This search looks for the biaxial strain in the (111) plane that brings the maximum zone-centre phonon frequency without LO shift of Mg4TeSe3 (Pm-3m) to 286.2 cm⁻¹, to within 2.0 cm⁻¹, using PBEsol+D3(BJ)-ATM in the unnamed code. Runs are available at -2, -1, 0, +1 and +2 % and at no other settings.

The first run, at 0 %, gives 294.8 cm⁻¹. This result is above the target, and one run alone cannot show which way the setting should move, so the next run is made at +1 %, giving 287.2 cm⁻¹. This is within the tolerance of the target value, so no further runs are needed.